This search goes through 15 films that contain titanium one at a time, calculating the work function with PBE in Quantum ESPRESSO 7.5, until one reaches 3.79 eV within 0.06 eV.

For each candidate, the mean nearest-neighbour distance from previous calculations is listed below.

\begin{tabular}{lrrr}
\hline
candidate & crystal structure & film & mean nearest-neighbour distance (Å) \\
\hline
ZrHfTi2N4(11-20) & R-3m & 6.3 Å & 2.0496 \\
TiRu(110) & CsCl type & 8.7 Å & 2.5989 \\
Ti2ZnPt(110) & P4mm & 6.8 Å & 2.6353 \\
Ti2SiC(100) & P2\_1/m & 9.3 Å & 2.2079 \\
ZrTiN2(110) & P4/mmm & 4.5 Å & 2.1202 \\
TiTaSi3Ge(100) & C2 & 4.3 Å & 2.5360 \\
Ti4CN(100) & C2/m & 13.4 Å & 2.0716 \\
Ti2O3(001) & Pnma & 16.4 Å & 2.0133 \\
TiNiWMo(110) & F-43m & 4.4 Å & 2.4927 \\
TiMo4(110) & I4/m & 5.0 Å & 2.5321 \\
TiC(110) & rock salt & 10.7 Å & 2.1202 \\
ZrTi2N3(10-10) & P-3m1 & 10.7 Å & 2.0579 \\
TiMoN2(10-10) & P-3m1 & 9.9 Å & 2.0882 \\
Ti4InSbC2(11-20) & P-6m2 & 6.4 Å & 2.2544 \\
Ti3NbN4(100) & I4/mmm & 10.7 Å & 2.0893 \\
\hline
\end{tabular}

For films that contain titanium, earlier data show a larger work function mostly accompanying a larger mean nearest-neighbour distance. That trend informs which candidate comes next.

1. First up is TiMoN2(10-10), which gives 4.18 eV.
2. That is too high, so a crystal with a smaller mean nearest-neighbour distance is next: Ti2O3(001), whose mean nearest-neighbour distance is 2.0133 Å. It gives 3.41 eV.
3. By a linear estimate the target sits at a mean nearest-neighbour distance of about 2.0503 Å, so the next candidate is ZrHfTi2N4(11-20), with 2.0496 Å, the nearest of those left. Result: 3.13 eV.
4. Against expectation, ZrHfTi2N4(11-20) lands further from the target. Mean nearest-neighbour distance is evidently not the only factor, and the search continues. Since that is too low, Ti4CN(100) is run next for its larger mean nearest-neighbour distance (2.0716 Å). It gives 3.79 eV.

That matches the target of 3.79 eV. Search closed after four runs.